Which biaxial strain in the (001) plane gives Ba2SnO4 (I4/mmm) a volume per atom of 15.783 Å³, to a tolerance of 0.040 Å³? Runs with vdW-DF-C09 in SIESTA 5.4.2 settle the question. Results can be obtained at -3.6, -2.4, -1.2 and 0 % and at no other setting.

Starting at 0 %, one obtains 16.578 Å³. The value so far is too high. Since stretching a crystal usually gives it more volume, the next setting is −2.4 %, which gives 16.046 Å³. From the last two runs, a linear estimate puts the target at about −3.6 %. At −3.6 %, the nearest setting to this, the result is 15.785 Å³. This falls within the tolerance of the target, so the search ends.